The elastic constant C33 is to be calculated with PET-MAD-S 1.6 in UPET, one crystal at a time, until one of 10 crystals that contain antimony is found with a value of 129.0 GPa, within 5.0 GPa. For each candidate, the table lists the volume per atom obtained in earlier calculations.

| candidate | structure | volume per atom (Å³) |
|---|---|---|
| Al3SbAsN | P3m1 | 20.118 |
| BaPd2SbP | P4mm | 23.459 |
| Al2SbAs | P4/mmm | 21.024 |
| B8Sb3As2P3 | P3m1 | 14.562 |
| Al4Sb2AsP | P3m1 | 25.481 |
| In2SbP | P4/mmm | 24.616 |
| AlIn2Sb2P | I-4m2 | 29.865 |
| Pb2SbBr | P4/mmm | 33.250 |
| Ba2SbI | P4/mmm | 44.127 |
| GaBSbAs | R3m | 20.350 |

Among crystals that contain antimony, a larger volume per atom has mostly gone together with a lower elastic constant C33 in earlier results. The search uses this as a guide.

The first candidate is Al3SbAsN, with an elastic constant C33 of 183.1 GPa.

The result lies above the target, which points to a larger volume per atom. The next candidate is Al4Sb2AsP, with 25.481 Å³, and it gives 132.4 GPa.

This crystal is the one that was looked for, so the search ends here.